A worked example: biaxial strain in the (0001) plane and the mean nearest-neighbour distance of TiCd2GeO6 (R3)

Our question: at what biaxial strain in the (0001) plane does the mean nearest-neighbour distance of TiCd2GeO6 (R3) reach 1.9830 Å, within 0.0020 Å? We answer it with PBE calculations in Quantum ESPRESSO. The available settings are -2, -1, 0, +1 and +2 %. No values in between can be computed here.

First try: 0 %. This gives 1.9755 Å. We are too low at the moment. Recall that stretching a crystal usually moves its atoms apart. This points us to +2 %, which gives 1.9925 Å. Draw a straight line through the last two runs. It reaches the target at about +0.9 %. The nearest available setting is +1 %. It gives 1.9839 Å. The search ends here. 1.9839 Å at +1 % meets the target of 1.9830 Å.